For ZnS (zinc blende), we want the shear strain between [001] and [110] that gives a minimum direct gap of 2.24 eV within 0.01 eV. Calculations with RPBE+D3 in VASP settle this. The set of possible settings is limited to 0, +2.25, +4.5 and +6.75 %.

The search begins with a run at 0 %, which gives 2.31 eV. Starting from an extreme setting gave a value that is too high. That leaves settings on one side only, and the next run, with +4.5 %, gives 2.16 eV.

A straight line through the two latest results hits the target at about +2.1 %. The closest setting is +2.25 %, with a result of 2.24 eV. That is within the tolerance, which ends the search after three runs.